### Zn5CdO6 (P3m1): the share of O replaced by S required for a given lattice parameter a

The share of O replaced by S at which the lattice parameter a of Zn5CdO6 (P3m1) reaches 3.521 Å, within 0.030 Å, was determined by calculations with LDA in VASP. The settings at which runs are possible are limited to 0, 33.3, 50, 83.3 and 100 %.

First, a run at 0 % was made, giving 3.233 Å. Since the first run already used an extreme setting and its value came out too low, the search could only continue in one direction. The next run was made at 33.3 %, which gave 3.431 Å. From a straight line through the last two runs, the target is expected at about 48 %. The closest available setting is 50 %, and it gave 3.538 Å. This agrees with the target of 3.521 Å within the tolerance. In total, three runs were made.